The lattice parameter c of Ge3Sn (P3m1) is to reach 6.844 Å, within 0.008 Å, by choice of the share of Ge replaced by Si. Runs use PBEsol in VASP 6.6.1. No settings other than 0, 11.1, 55.6, 88.9 and 100 % are available for runs.

The search starts at 88.9 %, with a result of 6.691 Å. Too low. With one run the direction is unknown, so a second run is made at 100 %: 6.669 Å. Taking the last two runs as a straight line, the target falls at about 12 %. The closest setting available, 11.1 %, yields 6.848 Å. This is within the tolerance. The search is complete after three runs.